**On the choice of pressure for a given change in volume per atom of ZrTiS4 (P-4m2)**

The question addressed is which pressure brings the change in volume per atom of ZrTiS4 (P-4m2) to -8.9 %, within 0.4 %. Answers are obtained from LDA calculations carried out in VASP 6.6.1. Calculations are available only at the following settings: 4, 8, 12 and 16 GPa.

At 4 GPa, the initial calculation yields -3.4 %. The first run lay at the limit of the available settings, and its value is too high. Of the settings left, 12 GPa is taken next. The result is -8.8 %. The result lies within the tolerance, so the search is concluded.